A crystal of specified surface energy from films with (11-20) faces

Which of 16 films with (11-20) faces has a surface energy of 2.20 J/m², within 0.07 J/m²? The surface energy is calculated with PET-OMAD-S in UPET, one candidate at a time. Values of mean nearest-neighbour distance for the candidates, taken from earlier calculations:

| candidate | crystal structure | film | mean nearest-neighbour distance (Å) |
|---|---|---|---|
| KLuS2(11-20) | R-3m | 6.0 Å | 2.711 |
| In2AsP(11-20) | R3m | 10.6 Å | 2.565 |
| Ga2SbP(11-20) | R3m | 6.2 Å | 2.414 |
| CaMg2Bi2(11-20) | P-3m1 | 7.2 Å | 2.937 |
| WSiC2(11-20) | R3m | 4.7 Å | 1.868 |
| NaYS2(11-20) | R-3m | 4.0 Å | 2.596 |
| NbMoN2(11-20) | P-6m2 | 4.3 Å | 2.064 |
| MgZn2O3(11-20) | P3m1 | 4.8 Å | 1.889 |
| AlGaSbAs(11-20) | R3m | 6.4 Å | 2.502 |
| In2AsN(11-20) | R3m | 5.8 Å | 2.243 |
| In3Sb2P(11-20) | P3m1 | 8.9 Å | 2.676 |
| AlInAs2(11-20) | R3m | 8.3 Å | 2.509 |
| HfMoN2(11-20) | P-6m2 | 4.4 Å | 2.076 |
| Sn2TeSe(11-20) | R-3m | 6.5 Å | 2.904 |
| MgTiAu2Ge2(11-20) | R3m | 8.6 Å | 2.601 |
| In2SbP(11-20) | R3m | 6.6 Å | 2.609 |

Among films with (11-20) faces, those with a larger mean nearest-neighbour distance have mostly had a lower surface energy in earlier results, and the choice of candidates follows this. Starting with NaYS2(11-20) gives 0.72 J/m². This is too low, so a crystal with a smaller mean nearest-neighbour distance comes next: MgZn2O3(11-20), with 1.889 Å. It gives 1.21 J/m². Too low. Next is WSiC2(11-20), whose mean nearest-neighbour distance is smaller at 1.868 Å, giving 2.24 J/m². The value falls inside the tolerance, so the search stops with this crystal.